Determination of the share of Si replaced by Ge at which HfCo2Si2 (I4/mmm) attains a specified lattice parameter c

A value of the share of Si replaced by Ge is sought for which HfCo2Si2 (I4/mmm) has a lattice parameter c of 9.4731 Å, within 0.0200 Å. The lattice parameter c is calculated with HSE06 using the unnamed plane-wave code. Only the settings 0, 25, 50, 75 and 100 % can be used for runs.

The first run, at 50 %, gives 9.6669 Å. As the result is too high and a single run does not indicate the direction, a second calculation is performed at 100 %, yielding 9.8745 Å. On a straight line through the last two results the target lies near 3 %. This is approximated by 0 %, which gives 9.4868 Å. The target of 9.4731 Å is thus reached within the tolerance, and the search ends here.